**Tuning the minimum direct gap of AlBN2 (P3m1) by thickness of a film with (11-20) faces**

This search finds the thickness of a film with (11-20) faces for which AlBN2 (P3m1) reaches a minimum direct gap of 1.99 eV, with a tolerance of 0.04 eV. Runs use vdW-DF in SIESTA. All structures had been relaxed with PBE before these calculations. Only the following settings are available for runs: 4.3, 5.7, 7.2 and 8.6 Å.

A first calculation at 5.7 Å yields 2.37 eV.
Above target, direction unknown. Next run at 8.6 Å: 2.74 eV.
The step moved away from the target, so 4.3 Å is tried instead: 1.99 eV.
The result lies within the tolerance, and no further runs are needed.

All runs are collected in the following table in the order of execution.

```
thickness (Å)  minimum direct gap (eV)
5.7                               2.37
8.6                               2.74
4.3                               1.99
```